### Searching crystals of space group Pm for a chosen band gap

This search goes through 13 crystals of space group Pm to find one whose band gap is 0.686 eV, within 0.030 eV. Candidates are run one at a time with PBEsol in PySCF. Before these calculations, the structures had been relaxed with PBE.

The table below lists the mean atomic mass of each candidate, which is already known.

<table>
<tr><th>candidate</th><th>mean atomic mass (u)</th></tr>
<tr><td>Si2GeSn</td><td>61.88</td></tr>
<tr><td>Ge3SnTe2Se2</td><td>93.72</td></tr>
<tr><td>In3BiAsP</td><td>109.89</td></tr>
<tr><td>V3Sb3N8</td><td>45.01</td></tr>
<tr><td>Al4SbAs2P</td><td>51.31</td></tr>
<tr><td>Ge2Sn5C</td><td>93.85</td></tr>
<tr><td>Ge3SnTe2SeS</td><td>87.85</td></tr>
<tr><td>AlGaIn2Sb4</td><td>101.67</td></tr>
<tr><td>Ge3SnTe2S2</td><td>81.99</td></tr>
<tr><td>AlGaIn2N4</td><td>47.80</td></tr>
<tr><td>Ge2Pb5C</td><td>149.16</td></tr>
<tr><td>Si5Ge2C</td><td>37.21</td></tr>
<tr><td>V3Bi3N8</td><td>63.70</td></tr>
</table>

Earlier results for crystals of space group Pm show that those with a higher mean atomic mass mostly have a smaller band gap. This guides which candidate to try next.

We start with Ge2Sn5C, which gives 0.000 eV. Too low, so we choose a lower mean atomic mass. The next candidate is V3Sb3N8 (45.01 u), which gives 0.685 eV. This is the crystal the search was looking for.